Which strain along [100] under uniaxial stress gives the transverse strain we want for CdSe4S (Pmn2_1)

We want the strain along [100] under uniaxial stress at which CdSe4S (Pmn2_1) has a transverse strain of 0.25 %, to within 0.04 %. To find it we run PBE+D3(BJ) in VASP at several settings. Runs are possible only at -1.6, -0.8, +0.8 and +1.6 %.

Our first setting is -1.6 %. It gives 0.42 %.

Our last value was too high, and since a crystal that is stretched in one direction usually shrinks across it, we know where to look next. The run at -0.8 % gives 0.23 %. That meets the target of 0.25 % within the tolerance, so no further runs are needed.